Finding the strain along [100] under uniaxial stress that gives GaAlAs2 (Cm) a chosen uniaxial stress

In this part I wanted to find out at which strain along [100] under uniaxial stress the uniaxial stress of GaAlAs2 (Cm) reaches -1.48 GPa, within 0.10 GPa. To answer this I ran calculations with GFN1-xTB in tblite. Only -1.6, -0.8, +0.8 and +1.6 % could be used as settings in my runs.

I began with a run at -0.8 %, which gave -0.75 GPa.

Because more stretching needs more tensile stress, and my value was too high, I tried -1.6 % next and obtained -1.50 GPa.

Because this result is within the tolerance of the target, I did not need any further runs.

From an interpolation between the runs, -1.48 GPa itself would be reached at about -1.579 %.